Finding the share of Al replaced by In that gives Sc5Al3N8 (Cmm2) the wanted formation energy

For Sc5Al3N8 (Cmm2), I look for the share of Al replaced by In that brings the formation energy to −1.6448 eV/atom, with a tolerance of 0.0400 eV/atom. Each run is a PBEsol calculation in VASP. I can only run the calculation at the following settings: 0, 33.3, 66.7 and 100 %.

The first run, at 66.7 %, gives −1.3729 eV/atom.
Since the result lies above the target and one run says nothing about the direction, I add a run at 0 %, which gives −1.7333 eV/atom.
Somewhere between 0 % and 66.7 % the target must be reached, so I run 33.3 % next. The result is −1.5281 eV/atom.
I have to stop here without a setting that works. The target, −1.6448 eV/atom, falls between the results for 0 % and 33.3 %, and these are adjacent settings. The nearer result belongs to 0 % (−1.7333 eV/atom). Linear interpolation gives about 14 % for the target.